From 11 crystals of four elements, a crystal is to be identified whose band gap is 3.133 eV, within 0.200 eV. The band gap is obtained one candidate at a time from PBE calculations in CP2K. The table below lists the mean nearest-neighbour distance of each candidate, as obtained in earlier calculations.

```
candidate	mean nearest-neighbour distance (Å)
MgZnSi2O6 (R3)	1.836
AlB3As2P2 (R3m)	2.055
Mg2ZrSiO6 (R3)	1.897
Ta2PbAs2O9 (I4/mmm)	2.036
ZrHf2NbSe8 (P-4m2)	2.676
LaTiTaO6 (P312)	2.032
Na2CaIN (P4/mmm)	2.629
Mg4ZrSiO8 (C2/m)	1.922
Zr2HfNbSe8 (Pmm2)	2.683
Al2InBN4 (P3m1)	1.803
GeSnSb4S8 (P1)	2.473
```

The choice is guided by earlier results for crystals of four elements: where the mean nearest-neighbour distance is larger, the band gap mostly takes a smaller value.

Starting with Mg2ZrSiO6, the calculated band gap is 4.603 eV. As the value exceeds the target, the next candidate should have a larger mean nearest-neighbour distance. This is Ta2PbAs2O9, at 2.036 Å, which gives 2.014 eV. A straight line through the last two results puts the target at a mean nearest-neighbour distance of about 1.976 Å. Of the crystals left, Mg4ZrSiO8 comes nearest, with 1.922 Å. It gives 3.042 eV. This lies within the tolerance, and the crystal is accordingly the one sought.